A substitution energy of 0.243 eV, to within 0.050 eV, is wanted from among 10 scandium-doped crystals that contain silicon. The substitution energy is worked out in VASP 6.6.1 with PBE, one crystal at a time.

The distance to the site's neighbours of every candidate is already known from earlier calculations. The values are these.

```
candidate  crystal structure                                                              defect  mean distance to neighbours (Å)
HfTi3Si4                  Pm                                          Sc-doped, cell of 32 atoms                            2.703
ZrTiSi4                 F222                                          Sc-doped, cell of 36 atoms                            2.761
Y3SiBrN4               P-43m                                          Sc-doped, cell of 36 atoms                            2.417
TiCoNiSi3                R3m  Sc-doped, −1% biaxial strain in the (0001) plane, cell of 24 atoms                            2.665
ZrSiC2                  P3m1                                          Sc-doped, cell of 32 atoms                            2.173
Ta2Si                 I4/mcm                                          Sc-doped, cell of 24 atoms                            3.046
TiTa2WSi4               Pmm2                                          Sc-doped, cell of 32 atoms                            2.841
HfSiO4                  Cmmm                                          Sc-doped, cell of 24 atoms                            2.090
TiSiC2                  P3m1                                          Sc-doped, cell of 36 atoms                            2.185
TiSi                    Cmmm                                          Sc-doped, cell of 32 atoms                            2.825
```

Earlier results suggest a rule for scandium-doped crystals that contain silicon. Those with a larger distance to the site's neighbours mostly show a lower substitution energy, and the next candidate is picked accordingly. First candidate: Sc-doped ZrTiSi4. It gives 0.585 eV. Since the value is too high, Sc-doped TiTa2WSi4 is chosen for its larger distance to the site's neighbours of 2.841 Å. Its result is -0.095 eV. Joining the last two points with a straight line gives a distance to the site's neighbours near 2.801 Å. Sc-doped TiSi, with 2.825 Å, is nearest among the rest and gives 0.269 eV. This is the crystal that was looked for, so the search ends here.